## Identifying a crystal with a required electron affinity among films that contain strontium

Which of 11 films that contain strontium has an electron affinity of 1.376 eV within 0.080 eV? To answer this, candidates were calculated one after another using PBEsol as implemented in VASP.

The table below gives the band gap of each candidate, taken from earlier calculations.

```
candidate        crystal structure                     film  band gap (eV)
BaSrTe2(110)                     –  10 Å, Sr at the surface          1.552
SrLaGaO4(100)                 I4mm                    7.7 Å          2.823
SrCuO2(001)                   Cmcm                    7.8 Å          0.583
Sr2ZrHfN4(010)                C2/m                    5.0 Å          0.178
SrZn2Sb2(10-11)              P-3m1                   10.4 Å          0.281
SrCaF4(101)                 P4/mmm                    6.5 Å          6.385
Sr2PdO3(001)                     –  13 Å, Sr at the surface          0.250
SrCaPBr(110)                     –   9 Å, Ca at the surface          0.528
SrIn2P2(11-20)            P6_3/mmc                    4.1 Å          0.591
SrCaOsH6(110)                F-43m                    5.2 Å          2.212
BaSrO2(110)                 P4/mmm                    8.0 Å          1.922
```

Previous results for films that contain strontium show a general tendency for the electron affinity to be smaller when the band gap is larger, and candidates were chosen with this in mind. For SrCuO2(001), taken first, the result is 3.382 eV. Being above the target, this result points to a larger band gap. SrCaF4(101), with 6.385 eV, was therefore calculated next and gives 1.329 eV. This crystal is therefore the one sought, and the search ends here.